Which of 10 crystals that contain oxygen has an elastic constant C12 of 231 GPa, within 7 GPa? To find out, I calculated the elastic constant C12 for one candidate at a time. I used PET-OMAD-S+D3(BJ) in UPET. We begin with known values. The following table gives the volume per atom of each candidate from earlier calculations.

```
candidate,structure,volume per atom (Å³)
Ag2O,Pn-3m,16.884
Si3GeO8,R-3,7.585
ZnO,wurtzite,11.600
SnO2,rutile,12.013
LaOF,R-3m,16.031
SrSnO3,cubic perovskite,13.125
GaBiSO6,P312,11.071
TiO2,P4_2/mnm,10.156
HfO2,P4_2/nmc,10.662
SnO2,P4_2/mnm,12.013
```

The choice of candidate follows earlier results. For crystals that contain oxygen, the elastic constant C12 mostly falls as the volume per atom rises.

The first candidate is Ag2O. Its elastic constant C12 comes out as 98 GPa. The last result is below the target. So I looked for a smaller volume per atom. SnO2 (rutile) has a volume per atom of 12.013 Å³ and gives 227 GPa. The target of 231 GPa is met within the tolerance. The search over crystals took two runs.